Worked exercise: finding the thickness of a film with (11-20) faces that gives Li2Zn (R3m) a chosen mean nearest-neighbour distance

We want the thickness of a film with (11-20) faces at which Li2Zn (R3m) has a mean nearest-neighbour distance of 2.660 Å. A deviation of up to 0.002 Å is acceptable. The calculations use PET-OMat-S in UPET 0.3.1. The calculations are limited to the settings 5.7, 7.1, 8.5 and 10 Å.

Start with a run at 7.1 Å. This gives 2.655 Å. This is too low. One run alone does not tell us which way to go, so we try 10 Å. It gives 2.624 Å. The direction was wrong. We switch to the other side and try 5.7 Å. This gives 2.661 Å. The tolerance is met. The search took three runs.